Search over biaxial strain in the (110) plane for the target mean nearest-neighbour distance of KLaSn2O6 (P4/mmm)

The goal is the biaxial strain in the (110) plane that brings the mean nearest-neighbour distance of KLaSn2O6 (P4/mmm) to 2.193 Å, with a tolerance of 0.002 Å. The runs use PBEsol+SOC in the unnamed plane-wave code. For this question, the workflow performs runs at -1, 0, +1 and +2 % and at no intermediate setting.

Starting at 0 %, the calculation gives 2.183 Å.

Because stretching a crystal usually moves its atoms apart, a result that is too low points to +1 % as the next setting. That run gives 2.192 Å. That is within the tolerance, which ends the search after two runs.